This search looks for the pressure that brings the lattice parameter c of CsKCr4As4 (C2/m) to 6.67 Å within 0.01 Å, using VASP 6.6.1 with PBE. You can choose from 0, 1, 2, 3 and 4 GPa. Other settings cannot be run.

We start at 0 GPa and get 6.72 Å. Running 1 GPa next gives 6.67 Å. This setting was chosen because the value was too high and pressure usually shortens the lattice parameters. Since the value is within the tolerance, the workflow stops at this point.